## Biaxial strain in the (001) plane and the volume per atom of Ba2TiPbO6 (Amm2)

This part of the data set records a search for the biaxial strain in the (001) plane that brings the volume per atom of Ba2TiPbO6 (Amm2) to 14.3 Å³, to within 0.1 Å³, using calculations with r2SCAN in the unnamed code. Calculations in this data set can be run only at -1.5, 0, +1.5 and +3 %, and no intermediate settings are available.

Starting at 0 %, the value obtained is 14.6 Å³. The value so far was too high, and since stretching a crystal usually gives it more volume, the search moved to -1.5 %, which gave 14.3 Å³. At -1.5 % the calculation gives 14.3 Å³, close enough to 14.3 Å³, and the search ends after two runs.